At which strain along [110] under uniaxial stress does the volume per atom of Si (I4_1/amd) reach 15.342 Å³, to within 0.010 Å³? Calculations with PBE in CP2K answer this. The available settings are 0, +1.5, +3 and +4.5 %, and no others.

First run at 0 %: the result is 15.235 Å³.

+3 % is tried next because the value so far is too low and stretching a crystal usually gives it more volume. The result is 15.442 Å³.

Drawing a straight line through the last two results puts the target near +1.6 %. At +1.5 %, the nearest available, the value is 15.338 Å³.

That meets the target of 15.342 Å³ within the tolerance, so no further runs are needed.

All runs described above, in the order they were made:

```
strain (%)	volume per atom (Å³)
0	15.235
3	15.442
1.5	15.338
```